### Biaxial strain in the (001) plane as a means of fixing the strain normal to the plane of Fe5Co4Ni (P4/mmm)

Target: a strain normal to the plane of 0.669 % ± 0.200 % for Fe5Co4Ni (P4/mmm). Parameter varied: biaxial strain in the (001) plane. Method: EAM, LAMMPS 22 Jul 2025. The protocol allows calculations at -1, -0.5, +0.5 and +1 % and at no intermediate or further settings.

The first run is made at -1 % and gives 1.587 %. At this stage the result is too high, and a crystal that is stretched in a plane usually gets thinner across it. Setting -0.5 % is therefore run next. It gives 0.788 %. This is within the tolerance, and the search ends.